We have 10 crystals of three elements and want one with a formation energy of −2.395 eV/atom, give or take 0.080 eV/atom. The formation energy is obtained from r2SCAN calculations in VASP, for one candidate after another. The mean nearest-neighbour distance of each candidate is known from earlier calculations and is listed below.

| candidate | mean nearest-neighbour distance (Å) |
|---|---|
| ScIn5N6 (P31m) | 2.1391 |
| Ga3SbAs2 (Cm) | 2.4850 |
| Ge2Bi2Se5 (Cm) | 2.6490 |
| CdTiO3 (cubic perovskite) | 2.0850 |
| Ti3CN2 (Immm) | 2.1244 |
| Li4MgP2 (R-3m) | 2.4679 |
| AlRuMo2 (Heusler) | 2.6840 |
| TiSiO4 (I-4m2) | 1.7953 |
| TlAgSe (Pnma) | 2.8628 |
| RbClO3 (R3m) | 1.8049 |

We choose with a rule drawn from earlier results for crystals of three elements: a larger mean nearest-neighbour distance mostly means a higher formation energy.

The search begins with Ga3SbAs2, which gives −0.347 eV/atom. To bring the value down, we pick TiSiO4, whose mean nearest-neighbour distance of 1.7953 Å is smaller. This yields −3.057 eV/atom. Fitting a straight line to the last two results gives a mean nearest-neighbour distance of about 1.9638 Å for the target. The best match left is CdTiO3, with 2.0850 Å, and it gives −2.383 eV/atom. With −2.383 eV/atom, CdTiO3 meets the target of −2.395 eV/atom, after three runs.